## Search of crystals that contain indium for a given minimum direct gap

Target: a minimum direct gap of 1.85 eV within 0.10 eV, among 10 crystals that contain indium. Each candidate is calculated in turn with r2SCAN+D3(BJ)-ATM in the unnamed plane-wave code. All calculations use structures relaxed earlier with PBEsol.

The table gives the mean atomic mass, already known, for every candidate.

| candidate | structure | mean atomic mass (u) |
|---|---|---|
| ScInN2 | Cm | 46.95 |
| Sc3InN4 | R-3m | 38.21 |
| ScInSiGeO7 | P1 | 33.86 |
| Sc2GaInO6 | R3 | 37.04 |
| Sc2AlInN4 | Cm | 35.97 |
| AlIn3O6 | Cm | 46.74 |
| AlIn4Sb2P3 | Cm | 82.27 |
| TaInN2 | P3m1 | 80.95 |
| AlGa2In2As5 | R3m | 77.07 |
| GaInN2 | Cm | 53.14 |

Earlier results for crystals that contain indium show that a higher mean atomic mass mostly goes with a smaller minimum direct gap. This guides the choice among the candidates.

1. ScInSiGeO7 comes first and gives 4.03 eV.
2. Since the value is too high, the search moves to a higher mean atomic mass: AlGa2In2As5 (77.07 u), giving 0.42 eV.
3. To bring the value up, GaInN2 with a lower mean atomic mass (53.14 u) is calculated next: 0.83 eV.
4. This is too low, so a crystal with a lower mean atomic mass comes next: Sc3InN4, with 38.21 u. It gives 2.06 eV.
5. Too high. Next is AlIn3O6, whose mean atomic mass is higher at 46.74 u, giving 1.89 eV.

The value falls inside the tolerance, so the search stops with this crystal.